# A survey of crystals that contain gallium for a chosen effective hole mass

The aim is to identify one of 10 crystals that contain gallium with an effective hole mass of 0.211 mₑ, accurate to 0.020 mₑ, and r2SCAN calculations in the unnamed code are carried out candidate by candidate. Structural relaxation preceded the calculations and was performed with PBE. As a starting point, the band gap of every candidate is available from earlier calculations, and these values are given in the following table.

| candidate | band gap (eV) |
|---|---|
| GaIn4P5 (R3m) | 0.7 |
| Al2Ga3SbAs4 (Imm2) | 0.8 |
| Al3GaIn2N6 (P1) | 2.3 |
| Ga3As2P (Imm2) | 1.1 |
| Sc3Ga2N5 (C2/m) | 1.6 |
| GaAlP2 (Cm) | 1.9 |
| Al3GaInAs5 (R3m) | 0.8 |
| Sc3GaInN5 (Cm) | 1.9 |
| Sc3AlGa2N6 (Cm) | 2.9 |
| GaAlAs2 (Cm) | 1.3 |

Earlier results for crystals that contain gallium show that those with a larger band gap mostly have a larger effective hole mass, and this trend guided the choice of candidates. Calculated first, GaIn4P5 has an effective hole mass of 0.163 mₑ. The value lies below the target, which points to a candidate whose band gap is larger. For Al3GaInAs5, with 0.8 eV, the result is 0.213 mₑ. This crystal is therefore the one that was sought, and the search ended there.